At which biaxial strain in the (001) plane does the volume per atom of HfRh3 (Cu3Au type) come to 14.26 Å³, within 0.03 Å³? We settle this by calculations with PBEsol in the unnamed code. Calculations are available only at the following settings: -3.6, -2.4, -1.2 and 0 %.

The first run, at -2.4 %, gives 14.42 Å³.

With the result too high, we can rely on a simple physical fact: stretching a crystal usually gives it more volume. The setting that this suggests next is -3.6 %, and it gives 14.26 Å³.

With that, the target is met within the tolerance, and the search ends.